The task is to find a pressure for RuSnAs2 (R3m). At that pressure, the lattice parameter a should be 4.0704 Å, within 0.0010 Å. Calculations with PBE in VASP answer this. The settings at which a calculation may be performed are restricted to 0, 0.5, 1 and 2 GPa.

The first result is 4.0765 Å. It comes from the run at 0 GPa. So far the result was too high. It is known that pressure usually shortens the lattice parameters. That pointed to 0.5 GPa as the next setting. The run gave 4.0703 Å. This result is within the tolerance. In total the search used two runs.